## Tuning the volume per atom of HgTe4S (Pmmn) through the pressure

To find the pressure that gives HgTe4S (Pmmn) a volume per atom of 28.282 Å³ (within 0.300 Å³), I ran the unnamed code with r2SCAN at several settings. We can only run it at 0, 1.5, 3 and 6 GPa.

First I tried 6 GPa. The result was 26.324 Å³.

The value so far is too low. We know that pressure lowers the volume per atom. So I tried 3 GPa next. It gives 27.620 Å³.

A straight line through the last two runs reaches the target at about 1.5 GPa. The nearest available setting is 1.5 GPa. It gave 28.447 Å³.

So 1.5 GPa does it, with 28.447 Å³. In total I needed three runs.